The aim is to find the biaxial strain in the (110) plane at which the Drude plasma energy of GaRu (CsCl type) reaches 7.607 eV within 0.020 eV. Each run uses LDA in VASP 6.6.1. Only the settings -1, 0, +1 and +2 % are available for calculation.

Starting at +2 %, the result is 7.567 eV. At the starting setting, which lies at one end of the range, the value came out too low. All remaining candidates lie on one side of this setting. Of these, +1 % was run next. Its result is 7.643 eV. The search stops at the neighbouring settings +1 % and +2 %. The target of 7.607 eV lies between the two results. Neither of them is within the tolerance. We report +1 % as the closest, with 7.643 eV. A straight-line estimate between the two gives about +1.5 %.